**Pressure needed for InBSbAs (R3m) to reach a target lattice parameter a**

The task was to find the pressure at which the lattice parameter a of InBSbAs (R3m) reached 3.334 Å, within 0.002 Å. This was determined with PBE calculations in CP2K. No runs could be made outside the settings 0, 1, 2 and 3 GPa.

The first run, at 0 GPa, gave 3.361 Å.

Because pressure usually shortens the lattice parameters, and because the value so far was too high, the search continued with 1 GPa. This run gave 3.347 Å.

A straight line through the last two runs reached the target at about 1.9 GPa. The nearest available setting was 2 GPa, which gave 3.334 Å.

That value lay within the tolerance, and the search was closed.